Consider 10 crystals of space group C2/m. Using PBE in VASP, we calculate the minimum direct gap candidate by candidate until one reaches 2.93 eV within 0.09 eV.

From earlier calculations we have the mean nearest-neighbour distance for each candidate. These values are shown below.

\begin{tabular}{lr}
\hline
candidate & mean nearest-neighbour distance (Å) \\
\hline
Ga4GeO8 & 1.876 \\
LaLuCu2O4 & 1.951 \\
Ba2LaNbS6 & 2.644 \\
CsRbLu2Se4 & 3.011 \\
ZnCd5S6 & 2.581 \\
Ga2AsP & 2.380 \\
TiO2 & 1.864 \\
Na2LiCo3O6 & 2.014 \\
MgH4Cl2O2 & 1.373 \\
YScIn2N4 & 2.316 \\
\hline
\end{tabular}

Earlier results for crystals of space group C2/m show that mean nearest-neighbour distance and minimum direct gap mostly move in opposite directions, so that a larger mean nearest-neighbour distance tends to go with a smaller value of minimum direct gap. We use this to guide the choice among the candidates.

Beginning with ZnCd5S6, we find 0.70 eV. Since the result is too low, we choose TiO2, whose mean nearest-neighbour distance of 1.864 Å is smaller. The calculation gives 2.90 eV. The result meets the condition, so this is the crystal sought, found after two runs.